For 11 crystals of space group R3m, the Young's modulus is not yet known. The crystal that reaches 260.5 GPa, within 9.0 GPa, is located by calculating the candidates successively with PET-OMAD-S in UPET. The volume per atom of each candidate, known from earlier calculations, is listed in the table below.

| candidate | volume per atom (Å³) |
|---|---|
| Cd4HgRh2Si | 19.2 |
| TaVMoC2 | 11.2 |
| Al5Ga2Sb2As5 | 24.4 |
| Ga2In2AsN3 | 16.0 |
| Ga2In5P7 | 23.9 |
| YSc3In3N7 | 12.2 |
| Ga2In2Bi2SbAs | 31.5 |
| GaIn6Sb7 | 33.8 |
| InCdSbS | 29.7 |
| Si3Ge3Sn2 | 24.4 |
| Hg2TeS | 29.9 |

The selection is guided by a trend found earlier for crystals of space group R3m: those with a larger volume per atom tend to have a lower Young's modulus.

1. Starting with TaVMoC2, one obtains a Young's modulus of 287.5 GPa.
2. Since the value is too high, Ga2In2AsN3 is calculated next, its volume per atom (16.0 Å³) being larger. The result is 105.9 GPa.
3. Drawing a straight line through the last two points, one expects the target at a volume per atom of roughly 11.9 Å³. YSc3In3N7, with 12.2 Å³, lies nearest to this and yields 266.7 GPa.

This crystal is the one sought, and the search concludes after three runs.